Adjusting biaxial strain in the (001) plane to reach a target in-plane stress in In5AsP4 (I-4m2)

For In5AsP4 (I-4m2), the biaxial strain in the (001) plane is varied until the in-plane stress comes to 0.55 GPa within 0.10 GPa, with each run calculated by PET-MAD-S 1.6+D3(BJ) in UPET. We can run the calculations at -1.5, -0.75, +0.75 and +1.5 %, and at no other settings.

The search begins at −0.75 %, which gives −0.59 GPa. At present the value is too low. Physics tells us that more stretching needs more tensile stress, so +1.5 % comes next. Its result is 1.12 GPa.

Using a straight line through the two latest results gives about +0.75 %, and the run at +0.75 %, the nearest setting, gives 0.57 GPa. Here the result falls within the tolerance around the target 0.55 GPa, and the search ends.

All of the runs mentioned above appear in the following table, in the order they were carried out.

| strain (%) | in-plane stress (GPa) |
|---|---|
| −0.75 | −0.59 |
| 1.5 | 1.12 |
| 0.75 | 0.57 |